Pressure as a control on the mean nearest-neighbour distance of InCuO (C2/c)

We search for the pressure that brings the mean nearest-neighbour distance of InCuO (C2/c) to 1.975 Å, with a tolerance of 0.001 Å. Each run uses PBEsol in VASP. The calculations can be set up for the following settings and no others: 0, 2.5, 5 and 10 GPa.

At 0 GPa, the first calculation yields 1.994 Å. So far the result is too high. We know that pressure usually brings the atoms closer together. This points to 2.5 GPa as the next setting, which gives 1.981 Å. Still on the same side of the target, we go on to 5 GPa. This gives 1.977 Å. The direction was right, the step too short. Going further to 10 GPa gives 1.974 Å. The value is close enough to the target, so the search ends after four runs. For exactly 1.975 Å, interpolation between the runs gives a setting of about 8.33 GPa.